The aim is to find the pressure that brings the volume per atom of NiPt3Si3Ge (Pm) to 14.29 Å³, with a tolerance of 0.03 Å³. Runs were done with PET-OMat-S in UPET 0.3.1. Runs can only be performed at the following settings: 0, 2.5, 5 and 7.5 GPa.

The first run, at 0 GPa, gives 14.91 Å³.

The value so far is too high. Since pressure lowers the volume per atom, the next run uses 5 GPa, which gives 14.49 Å³.

A linear estimate from the last two runs puts the target at about 7.4 GPa. The closest setting available, 7.5 GPa, was used and gives 14.30 Å³.

The target of 14.29 Å³ is thus met within tolerance, and the search stops here.